## Biaxial strain in the (0001) plane and the mean nearest-neighbour distance of GaInN2 (P3m1)

Search for the biaxial strain in the (0001) plane that brings the mean nearest-neighbour distance of GaInN2 (P3m1) to 1.999 Å, within 0.001 Å. The values are calculated with PBEsol in Quantum ESPRESSO. The calculations can be done at -1, 0, +1 and +2 % and at no other setting.

A first calculation at 0 % yields 1.993 Å. Because stretching a crystal usually moves its atoms apart and the current value is too low, the next setting to try is +1 %. This yields 2.000 Å. The result is close enough to the target 1.999 Å. No further run is needed. By interpolation, the value would be exactly 1.999 Å at about +0.86 %.